A crystal with the wanted effective electron mass among crystals of space group P-6m2

The task is to find, among 8 crystals of space group P-6m2, one whose effective electron mass is 0.652 mₑ, within 0.010 mₑ. I calculate candidates one by one with r2SCAN in VASP 6.6.1. The geometries are those relaxed with PBE, a separate step with another method.

We already have the minimum direct gap for every candidate from earlier calculations. They are:

| candidate | minimum direct gap (eV) |
|---|---|
| AlGaIn2O6 | 2.492 |
| Al3InN4 | 2.551 |
| Y2GaInO6 | 2.979 |
| SiGeO4 | 4.682 |
| Ga3InN4 | 1.112 |
| InB3N4 | 0.374 |
| SnSiO4 | 3.316 |
| SiCO4 | 6.151 |

Among crystals of space group P-6m2, a larger minimum direct gap mostly goes with a larger effective electron mass, according to earlier results. That guides which candidate I try.

1. I start with Y2GaInO6, which gives 0.398 mₑ.
2. The value is too low. Next is SiCO4, with a larger minimum direct gap of 6.151 eV, and it gives 0.654 mₑ.

This lies within the tolerance, so the search ends with this crystal after two runs.